# The density of AlP (zinc blende) as a function of the share of Al replaced by B

Using SIESTA with vdW-DF-C09, runs at several settings were made to find the share of Al replaced by B at which the density of AlP (zinc blende) is 2.49 g/cm³, within 0.03 g/cm³. Only the settings 0, 25, 50, 75 and 100 % were available for the runs.

I started with a run at 100 %, which gives 2.92 g/cm³. Run one used an end setting and came out too high. That leaves settings on one side only. Next is 75 %, which gives 2.70 g/cm³. A linear estimate from the last two runs puts the target near 51 %, so I chose the nearest available setting, 50 %, where the result is 2.57 g/cm³. A straight line through the last two runs reaches the target at about 35 %, so the next run was made at the nearest available setting, 25 %, which gives 2.43 g/cm³. Neither 25 % nor 50 % meets the tolerance, although the target of 2.49 g/cm³ lies between their results and the two settings are neighbours. The closest result is 2.43 g/cm³, from 25 %. Drawing a straight line between both results gives about 36 % for the target.

The following table brings together each of these runs, listed in the order they were done.

```
share replaced (%)  density (g/cm³)
100                            2.92
75                             2.70
50                             2.57
25                             2.43
```